Picking a crystal by maximum zone-centre phonon frequency without LO shift from crystals of space group P3m1

Target: a maximum zone-centre phonon frequency without LO shift of 271.4 cm⁻¹ (tolerance 40.0 cm⁻¹) among 11 crystals of space group P3m1. I run PBE in VASP 6.6.1 on one candidate after another.

Table of mean nearest-neighbour distance for the candidates, taken from earlier calculations:

| candidate | mean nearest-neighbour distance (Å) |
|---|---|
| ScBN2 | 1.6981 |
| BaGaGeH | 2.1718 |
| Cd3HgSeS3 | 2.5885 |
| Ga2InBSb4 | 2.5744 |
| ZnCd3Se4 | 2.6086 |
| AlGaB2N4 | 1.6554 |
| Si7GeC8 | 1.9012 |
| ZrCdSeC | 2.2359 |
| Ga2InSb3 | 2.7186 |
| VAlC2 | 1.9387 |
| CdGeBiN | 2.2079 |

I go by a trend from earlier results for crystals of space group P3m1: the ones with a larger mean nearest-neighbour distance mostly have a lower maximum zone-centre phonon frequency without LO shift.

I begin with Ga2InBSb4 and get 506.0 cm⁻¹.

The result is too high. Next is Ga2InSb3, with a mean nearest-neighbour distance of 2.7186 Å, which is larger. It gives 200.7 cm⁻¹.

Drawing a straight line through the last two points, I expect the target near a mean nearest-neighbour distance of 2.6852 Å. I take ZnCd3Se4 (2.6086 Å) and get 208.9 cm⁻¹.

Too low, so next a crystal with a smaller mean nearest-neighbour distance: Cd3HgSeS3, at 2.5885 Å. It gives 274.5 cm⁻¹.

That is the one. I stop here.